A search was made among 14 crystals that contain lutetium for a maximum zone-centre phonon frequency without LO shift of 532.9 cm⁻¹, within 20.0 cm⁻¹, with each candidate calculated in turn using PET-OMat-S in UPET 0.3.1. The table below gives the bulk modulus of every candidate, as known from previous calculations.

<table>
<tr><th>candidate</th><th>bulk modulus (GPa)</th></tr>
<tr><td>LuGa2Pt (P4/mmm)</td><td>100.49</td></tr>
<tr><td>LuH2 (fluorite)</td><td>88.48</td></tr>
<tr><td>Lu6AlGaC2 (P4/mmm)</td><td>86.37</td></tr>
<tr><td>LuNbC2 (R-3m)</td><td>207.97</td></tr>
<tr><td>LaLuFe4 (F-43m)</td><td>75.65</td></tr>
<tr><td>Lu2Ru3Si5 (Ibam)</td><td>160.91</td></tr>
<tr><td>LuW6Sn6 (P6/mmm)</td><td>152.12</td></tr>
<tr><td>LuHg (CsCl type)</td><td>69.15</td></tr>
<tr><td>CaLuScTe2Se2 (P2/m)</td><td>38.75</td></tr>
<tr><td>LuSbAs (C2)</td><td>68.30</td></tr>
<tr><td>LuFe4P12 (Im-3)</td><td>151.56</td></tr>
<tr><td>LuBi (rock salt)</td><td>50.44</td></tr>
<tr><td>LuZrHf2 (Pmm2)</td><td>83.41</td></tr>
<tr><td>Lu3AsSe3 (R3m)</td><td>50.26</td></tr>
</table>

Earlier results for crystals that contain lutetium showed that those with a higher bulk modulus mostly had a higher maximum zone-centre phonon frequency without LO shift, and this guided the choice of candidates.

LuH2 was calculated first, and its maximum zone-centre phonon frequency without LO shift was found to be 1187.6 cm⁻¹. The value lay above the target, so the search moved to a lower bulk modulus. For CaLuScTe2Se2, with 38.75 GPa, the calculation gave 232.8 cm⁻¹. A linear estimate based on the last two results gave a bulk modulus of about 54.38 GPa. The candidate LuBi, with 50.44 GPa, was closest and resulted in 100.8 cm⁻¹. The value for LuBi departed from the target rather than approaching it, indicating that factors other than the bulk modulus were involved. To raise the result, a candidate with a higher bulk modulus was selected, namely Lu6AlGaC2 (86.37 GPa). It gave 538.6 cm⁻¹. This result identified the crystal that had been sought, after four runs.